### Matching a target ionisation energy within a set of films with (001) faces

We sought, among 12 films with (001) faces, one with an ionisation energy of 7.589 eV, within 0.100 eV. The ionisation energy was calculated for one candidate at a time, using LDA in CP2K. As a starting point, the following table gives the band gap of each candidate from earlier calculations.

```
candidate,crystal structure,film,band gap (eV)
Sc2Al3N5(001),–,"10 Å, Sc at the surface",0.298
Si(001),diamond,"13.6 Å, H-capped",0.958
PbS(001),rock salt,11.7 Å,1.027
MgF2(001),rutile,4.6 Å,5.460
Ge2Sn(001),C2/m,"5.4 Å, H-capped",1.213
MgSiO3(001),Pnma,9.5 Å,3.568
Sn2PbSe3(001),–,"9 Å, Sn at the surface",0.296
LaAs2(001),P2_1/c,10.2 Å,0.191
ZrSO(001),P2_13,8.5 Å,1.911
SnPb2S3(001),Immm,12.4 Å,0.446
Ga2O3(001),C2/m,11.4 Å,1.125
GeO2(001),rutile,7.2 Å,0.716
```

For films with (001) faces, earlier results indicate that the ionisation energy is mostly higher where the band gap is larger. This served as a guide in the search.

The first candidate, Sn2PbSe3(001), gives an ionisation energy of 4.619 eV.

Next, MgSiO3(001) was chosen for its larger band gap of 3.568 eV, since the previous value was too low. It yields 7.126 eV.

Being too low, the value calls for a larger band gap. For MgF2(001), with 5.460 eV, the result is 7.623 eV.

Accordingly, this is the crystal being sought, found after three runs.